The task is to find, among 11 crystals that contain selenium, a crystal whose density is 3.85 g/cm³ to within 0.10 g/cm³. Candidates are computed one by one with SevenNet-l3i5 in SevenNet 0.13.0. The table below gives the known mean atomic mass of each candidate.

```
candidate,structure,mean atomic mass (u)
Mg3Zn4Se4S3,Imm2,53.32
ZrSnSe4,P-4m2,87.64
Ni3Se4,C2/m,70.28
Cu2HgSnSe4,I-42m,95.28
Li6SeC,R-3m,16.58
Al2CdSe4,spinel,68.89
Cd3TeSeS,Cm,95.98
KLaRu2Se6,P4/mmm,85.40
PdTeSe,C2/m,104.33
PdSe,zinc blende,92.70
Mg3ZnSe4,Pm-3m,56.77
```

The choice is guided by what earlier results show for crystals that contain selenium, namely that a higher mean atomic mass mostly comes with a higher density.

We calculate KLaRu2Se6 first and obtain 5.86 g/cm³. Too high. The next candidate, Mg3Zn4Se4S3, has a lower mean atomic mass (53.32 u) and gives 3.78 g/cm³. The search is therefore over: this crystal meets the requirement.